Our task is to find the strain along [010] under uniaxial stress for which the density of ZrHf3N4 (C2/m) comes to 12.532 g/cm³, allowing a deviation of 0.020 g/cm³. The calculations are done with PBEsol in VASP. Runs were not possible at arbitrary settings. We could use -3, -1.5, 0, +1.5 and +3 % and no others.

The first run, at 0 %, gives 12.384 g/cm³. The result so far is too low. Since stretching a crystal usually lowers its density, the next setting should lie on the side that corrects this, so we ran -3 %, which gave 12.542 g/cm³. That is close enough to the target of 12.532 g/cm³, and no further runs were needed. In total the search took two runs. For exactly 12.532 g/cm³, interpolation between the runs points to roughly -2.81 %.